## The bulk modulus of crystals of four elements: finding a match to a target

One at a time, 16 crystals of four elements are calculated with MACE-MPA-0+D3(BJ) in MACE until one has a bulk modulus of 32 GPa, within 5 GPa.

The table lists the volume per atom of each candidate from earlier calculations.

| candidate | structure | volume per atom (Å³) |
|---|---|---|
| ZrTiSe2S2 | P3m1 | 21.6 |
| GaInP6O18 | P1 | 12.8 |
| TiSn2Se3S3 | P3m1 | 22.5 |
| La4Sc3InO12 | P-1 | 13.5 |
| Al2In2Sb3P | Pmm2 | 29.0 |
| Sb2SeSI2 | Pmn2_1 | 30.9 |
| Sc2Zn2CdO6 | R3m | 13.0 |
| Ag2HgSiTe4 | I-42m | 31.1 |
| Si2GePbO8 | C2 | 14.9 |
| Li2HfTeO6 | R3 | 10.8 |
| CdBiBrO2 | P2_1/m | 20.1 |
| Bi4Te4SeS | C2/m | 31.5 |
| Sr2HfTiO6 | P4/mmm | 13.0 |
| CsRbPb2Cl6 | P4/mmm | 36.4 |
| ScBiSeO2 | I4mm | 16.4 |
| ZrHf3Se2S6 | Cm | 22.3 |

For crystals of four elements, earlier results link a larger volume per atom to lower values of bulk modulus in most cases, which guides the choice of candidate.

1. The search starts with CsRbPb2Cl6: 23 GPa.
2. The value is too low, so Ag2HgSiTe4 is tried next for its smaller volume per atom of 31.1 Å³. It gives 42 GPa.
3. A straight line through the last two results puts the target at a volume per atom of about 33.9 Å³. Of the crystals left, Bi4Te4SeS comes nearest (31.5 Å³), and it gives 36 GPa.

That meets the target of 32 GPa, and the search stops after three runs.